Among 13 crystals of space group Imm2 that contain phosphorus, we are looking for one with an estimated Vickers hardness of 5.15 GPa, within 0.10 GPa. We compute the estimated Vickers hardness for one crystal after another, using PBEsol in VASP 6.6.1. Each candidate's formation energy is already known from earlier calculations, and the table collects them:

```
candidate,formation energy (eV/atom)
Al3Sb2P,-0.23
In3Sb2P,-0.09
Ga2InAs2P,-0.29
Al2InP2N,-0.53
Al5As4P,-0.46
Al2InAsP2,-0.40
Al2GaP3,-0.51
GaIn2AsP2,-0.25
AlIn2P3,-0.32
Al3B2As3P2,-0.14
In3SbAsP,-0.12
AlGa4AsP4,-0.41
Al5Sb4P,-0.17
```

We can use a trend from earlier results: among crystals of space group Imm2 that contain phosphorus, when the formation energy goes up, the estimated Vickers hardness mostly goes down. So when the estimated Vickers hardness should be lower, we pick a candidate whose formation energy is higher.

1. We begin with AlIn2P3. The calculation gives 5.49 GPa.
2. Too high. GaIn2AsP2, whose formation energy is -0.25 eV/atom, is higher in formation energy and gives 5.37 GPa.
3. If we draw a straight line through the last two points, the target sits near a formation energy of -0.12 eV/atom. The nearest remaining candidate is In3SbAsP, at -0.12 eV/atom, which gives 3.76 GPa.
4. From the last two results, a straight line says we need a formation energy of roughly -0.23 eV/atom. Among the remaining crystals, Al3Sb2P is nearest with -0.23 eV/atom. Its result is 5.00 GPa.

After four runs, the picture is this. Based on our results and the rule behind the search, the wanted crystal should have a formation energy between -0.25 eV/atom and -0.23 eV/atom. When we check the untried candidates, not one of them has a formation energy in that interval. So we close the search without finding it. For reference, the closest value we saw was Al3Sb2P's, 5.00 GPa.